Among 8 films with (11-20) faces, we look for one with a maximum atomic spin moment within 0.050 μB of 3.317 μB. Calculations with PW91 in SIESTA are run for one candidate at a time. The crystal structures were relaxed beforehand with PBEsol. We begin from earlier calculations, which give the following density of states near the Fermi level for the candidates.

```
candidate           crystal structure                    film  DOS within 0.2 eV of the Fermi level (states/eV per atom)
FeMo2(11-20)                CdI2 type                   4.3 Å                                                        1.2
InCo3Ni3Pd2(11-20)                  –  8 Å, In at the surface                                                        1.2
FeCo3Ni3Pd2(11-20)                  –  8 Å, Fe at the surface                                                        1.1
CoNiPd(11-20)                       –  8 Å, Pd at the surface                                                        1.2
Co3Ni3Pd2Pt(11-20)                  –  8 Å, Pt at the surface                                                        1.2
Fe2TeSe(11-20)                  P-6m2                   7.8 Å                                                        1.3
MnPdTe2(11-20)                  P-3m1                   4.1 Å                                                        0.7
Fe2Ni2AsP(11-20)                 R-3m                   3.7 Å                                                        0.6
```

In films with (11-20) faces, as earlier results show, the maximum atomic spin moment is mostly smaller where the density of states near the Fermi level is higher. This points to which candidate to take.

Our first choice is Co3Ni3Pd2Pt(11-20), and its maximum atomic spin moment is 2.053 μB. To bring the value up, we pick a crystal whose density of states near the Fermi level is lower: MnPdTe2(11-20), at 0.7 states/eV per atom. The result is 3.770 μB. Since the value is too high, we choose FeCo3Ni3Pd2(11-20), whose density of states near the Fermi level is higher, at 1.1 states/eV per atom. Its result is 3.307 μB. Since this result lies within the tolerance, this crystal is the one sought.